This section locates, by PBE calculations in Quantum ESPRESSO, the biaxial strain in the (0001) plane for which the minimum direct gap of Si4SnC5 (P3m1) equals 2.491 eV within 0.005 eV. Prior to these calculations, the structures were relaxed with PBEsol. Calculations are available only at -0.75, 0, +0.75 and +1.5 %.

We begin at 0 %, which gives 2.438 eV.
With the value too low and only one point available, the direction is unclear. A second run at +1.5 % gives 2.493 eV.
This value falls within the tolerance, and no further runs are needed.
By interpolating between the runs, we estimate that exactly 2.491 eV corresponds to about +1.445 %.